We want the mean nearest-neighbour distance of Sr2ZrNbO6 (P4/mmm) to be 2.174 Å, within 0.003 Å. The question is which pressure gives this. Calculations with PET-OMat-S in UPET answer it. Only the following settings can be computed: 0, 5, 10 and 15 GPa.

Start with 5 GPa. The calculation returns 2.203 Å.

The value so far is too high. We know that pressure usually brings the atoms closer together. So the next setting is 10 GPa, on the side this points to. It gives 2.184 Å.

The direction was right. The step was too small. A run at 15 GPa gives 2.168 Å.

Compare the neighbouring settings 10 GPa and 15 GPa. One result lies above 2.174 Å and one below. Neither is within the tolerance, so no setting fits. The nearer result belongs to 15 GPa: 2.168 Å. A straight line between them meets the target at about 13.1 GPa.